The strain along [111] under uniaxial stress at which the volume per atom of Sr2ZrTiO6 (Fm-3m) reaches 12.93 Å³, within 0.01 Å³, is sought here by calculations with PBEsol in Quantum ESPRESSO 7.5. The settings considered here are restricted to 0, +1, +2 and +3 %.

The search is begun at 0 %, where 12.89 Å³ is found. It is known that stretching a crystal usually gives it more volume. With the current value too low, the calculation was therefore repeated at +1 %, which yielded 12.94 Å³. The target is thus reached within the tolerance, and the search was completed after two runs.